The task here is to find, among 15 crystals of space group P3m1, a crystal whose minimum optical phonon frequency is 41 cm⁻¹ within 4 cm⁻¹. Each candidate is calculated in turn with SevenNet-l3i5 in SevenNet.

As a starting point, earlier calculations supply the bulk modulus of each candidate, summarised below.

```
candidate,bulk modulus (GPa)
SiGeSn2,54.2
Ta2VCN2,308.7
YScAlN3,180.1
Si2GeSnC2,111.5
TiAl2W3C2,180.3
AlGa2Sb2As,42.2
HfNbCrN3,196.6
HfNbCN,295.2
Ce2LuYO6,118.6
Si5GeSnC5,162.6
Ta2WCN2,341.7
Si7GeC8,209.3
Al3NiRh,151.1
MgZn2CdSe4,48.0
TaMoN,271.9
```

For crystals of space group P3m1, earlier results indicate that the minimum optical phonon frequency is mostly higher where the bulk modulus is higher. The choice of candidates follows this trend.

1. Our first calculation is for Ta2WCN2, and the result is 95 cm⁻¹.
2. This is too high, so the next candidate should have a lower bulk modulus. We take Si7GeC8, with a bulk modulus of 209.3 GPa, and obtain 82 cm⁻¹.
3. Since the value is too high, we choose Ce2LuYO6, which has a lower bulk modulus of 118.6 GPa. The calculation yields 58 cm⁻¹.
4. A linear estimate based on the last two points places the target at a bulk modulus of roughly 54.4 GPa. We therefore calculate SiGeSn2, whose bulk modulus of 54.2 GPa is closest, and obtain 59 cm⁻¹.
5. With SiGeSn2 the value moves away from the target, which shows that the bulk modulus is not the only factor. We carry on with the search. To bring the value down, the next candidate is AlGa2Sb2As, with a lower bulk modulus, namely 42.2 GPa. Its result is 43 cm⁻¹.

The result agrees with the target within the tolerance, so the search ends with this crystal.